The question here is at which biaxial strain in the plane normal to [001] the band gap of PbSe (rock salt) reaches 0.50 eV, within 0.01 eV, and we answer it with PBE calculations in the unnamed code. The calculations can only be carried out at -3, -2.5, -1.5, -1, -0.5, 0, +0.5, +1, +1.5, +2, +2.5 and +3 %, so the answer has to come from among these settings.

The search begins at 0 %, where the value is 0.43 eV. The value is too low, and one run cannot show which direction helps, so we add a run at -1 %, giving 0.38 eV. A linear estimate based on the last two runs suggests about +1.40 %, so the next run is at +1.5 %, which comes out at 0.50 eV. This meets the tolerance, and the search is finished.